**Finding the share of Ga replaced by Al that gives GaP (zinc blende) a chosen band gap**

At what share of Ga replaced by Al does the band gap of GaP (zinc blende) reach 1.34 eV, within 0.02 eV? We answer this with calculations using optB88-vdW in CP2K. Only the following settings are available for runs: 0, 25, 50, 75 and 100 %.

We begin at 50 % and obtain 1.65 eV. This is too high, and one run cannot tell us which way to go. A second run at 100 % gives 1.83 eV. Wrong direction. A run at 25 %, on the other side, yields 1.60 eV. Still short of the target, we go on in the same direction to 0 %, which yields 1.34 eV. Since this is within the tolerance, the search is finished after four runs.